At what strain along [11-20] under uniaxial stress does the band gap of Se (P3_221) come to 0.40 eV, within 0.01 eV? This is settled by calculations with VASP using PBE+D3(BJ). Calculations are available only at -1.5, 0, +1.5 and +3 %, so the answer has to be drawn from these settings.

Starting at 0 %, one obtains 0.44 eV.

Being too high, the value calls for a second run to find the direction, and at -1.5 % this yields 0.40 eV.

Since this meets the target of 0.40 eV within the tolerance, the search ended here, having required two runs in all.